Target: a pressure of -3.30 GPa for SiC (wurtzite), within 0.60 GPa. The isotropic strain is varied, and each run is calculated with PBE in the unnamed code. Only the settings +0.6, +1.2, +1.8, +2.4 and +3 % are accessible to the calculations.

Starting at +1.8 %, the result is -10.27 GPa. Because compressing the lattice raises the pressure, a value that is too low points to the next setting, +0.6 %. It gives -3.70 GPa. This is within tolerance of the target, -3.30 GPa, and the search ends after two runs.